### Searching films with (010) faces that contain arsenic for a chosen electron affinity

Using PBE in SIESTA, we calculate the electron affinity of 14 films with (010) faces that contain arsenic one at a time until one reaches 3.72 eV, within 0.04 eV. Before these calculations, the crystal structures had been relaxed with PBEsol.

Each candidate's band gap is known from earlier calculations. These values are shown below.

```json
[
  {"candidate": "AlGaIn2As4(010)", "crystal structure": "Cm", "film": "6.2 Å", "band gap (eV)": 0.4},
  {"candidate": "CuAsS(010)", "crystal structure": "Pnma", "film": "5.6 Å", "band gap (eV)": 1.0},
  {"candidate": "AlGa4SbAs4(010)", "crystal structure": "Cm", "film": "4.1 Å", "band gap (eV)": 1.6},
  {"candidate": "Al6SbAs3P2(010)", "crystal structure": "Cm", "film": "18.1 Å", "band gap (eV)": 0.7},
  {"candidate": "Ga3InAs4(010)", "crystal structure": "Cm", "film": "6.1 Å", "band gap (eV)": 0.9},
  {"candidate": "Al3In2As4P(010)", "crystal structure": "Imm2", "film": "4.1 Å", "band gap (eV)": 1.7},
  {"candidate": "Ga3In2SbAs4(010)", "crystal structure": "Cm", "film": "8.4 Å", "band gap (eV)": 1.1},
  {"candidate": "Ga5SbAs4(010)", "crystal structure": "Cm", "film": "8.1 Å", "band gap (eV)": 1.0},
  {"candidate": "AlGa2SbAs2(010)", "crystal structure": "Imm2", "film": "8.3 Å", "band gap (eV)": 0.8},
  {"candidate": "GaAlAs2(010)", "crystal structure": "Pmc2_1", "film": "6.9 Å", "band gap (eV)": 1.5},
  {"candidate": "GaInAs2(010)", "crystal structure": "Cm", "film": "8.3 Å", "band gap (eV)": 1.1},
  {"candidate": "CoAs2(010)", "crystal structure": "P2_1/c", "film": "5.8 Å", "band gap (eV)": 0.3},
  {"candidate": "AlGaIn2As3P(010)", "crystal structure": "Cm", "film": "10.3 Å", "band gap (eV)": 0.9},
  {"candidate": "LiAsSe2(010)", "crystal structure": "Cc", "film": "5.4 Å", "band gap (eV)": 1.0}
]
```

Earlier results for films with (010) faces that contain arsenic show that those with a larger band gap mostly have a smaller electron affinity. This trend guides the choice among the candidates.

For Ga3InAs4(010), the first candidate, the calculated electron affinity is 4.28 eV.

Being above the target, this result leads us to GaAlAs2(010), which has a larger band gap of 1.5 eV. The calculation returns 3.64 eV.

As the value is too low, the next candidate should have a smaller band gap. For Ga3In2SbAs4(010), with 1.1 eV, the calculation gives 3.73 eV.

The search thus ends with this crystal, which matches the target of 3.72 eV within the tolerance. In total it took three runs.